A target effective hole mass among crystals that contain phosphorus

One candidate at a time, the effective hole mass of 9 crystals that contain phosphorus is calculated with LDA in CP2K until one comes to 0.248 mₑ within 0.008 mₑ.

Earlier calculations give the following minimum direct gap for each candidate.

| candidate | minimum direct gap (eV) |
|---|---|
| Al2InP3 (I-4m2) | 1.67 |
| Al3AsP2 (P3m1) | 2.41 |
| Ga2InAs2P (I-4m2) | 0.32 |
| AlGa4P5 (I-4m2) | 1.41 |
| GaIn4BP6 (Cm) | 0.42 |
| Ga3B2P5 (R3m) | 1.02 |
| AlGa5P6 (P31m) | 1.40 |
| BP (wurtzite) | 2.78 |
| Al5GaAs2P4 (Cm) | 1.50 |

Earlier results for crystals that contain phosphorus show that those with a larger minimum direct gap mostly have a larger effective hole mass, which guides the choice.

The search starts with AlGa5P6, which gives 0.274 mₑ. As the value is above the target, Ga3B2P5 is chosen next for its smaller minimum direct gap of 1.02 eV. It yields 0.244 mₑ. That matches the target of 0.248 mₑ within the tolerance, so this is the crystal looked for, found after two runs.